## Matching a wanted band gap within crystals of space group P31m

There are 8 candidates, all crystals of space group P31m. The goal is a band gap of 2.25 eV, with a tolerance of 0.09 eV. Calculations use PBEsol in SIESTA 5.4.2, one crystal at a time.

Earlier calculations give the volume per atom of each candidate:

| candidate | volume per atom (Å³) |
|---|---|
| Sc2AlB3N6 | 9.41 |
| Na2SeO | 19.19 |
| Mg3Si2GeN6 | 11.40 |
| Mg3Si2GeP6 | 22.03 |
| Al2GaAg3S6 | 18.33 |
| Si5SnC6 | 11.27 |
| Mg3Si2GeSb6 | 31.41 |
| Mg3Si2GeAs6 | 24.90 |

Among crystals of space group P31m, a larger volume per atom mostly goes with a smaller band gap. Earlier results show this. The choice of candidate follows it.

Candidate one is Al2GaAg3S6. Result: 1.33 eV. The value lies below the target. A candidate with a smaller volume per atom is needed. Si5SnC6, at 11.27 Å³, gives 2.29 eV. This is the crystal sought. The search ends after two runs.